### Screening of single layers for a chosen electron affinity

One at a time, 10 single layers are calculated with PBE in GPAW 26.7.0 until one gives an electron affinity of 4.634 eV within 0.100 eV. Before the present calculations, each structure was relaxed with PBEsol. As a starting point, the table below gives the band gap of each candidate from earlier calculations.

| candidate | band gap (eV) |
|---|---|
| MoO2 | 0.99 |
| AlGaP2S6 | 1.46 |
| SiGe10P12C | 1.34 |
| HfSn3Se3S5 | 0.44 |
| CaMgCl4 | 5.60 |
| SnS | 1.33 |
| Pb2BrN | 1.00 |
| Al6Se5S | 2.06 |
| Sc2TeSeS | 1.03 |
| Zr3Se2S4 | 0.82 |

For single layers, earlier results show that a larger band gap mostly goes with a smaller electron affinity. This trend guides the choice of the next candidate.

Starting with CaMgCl4 yields 2.577 eV.

Next is Al6Se5S, whose band gap of 2.06 eV is smaller. Its result is 3.863 eV.

Since the value is too low, Pb2BrN is tried next, having a smaller band gap of 1.00 eV. It yields 4.701 eV.

Since this agrees with the target of 4.634 eV, the search ends with this crystal.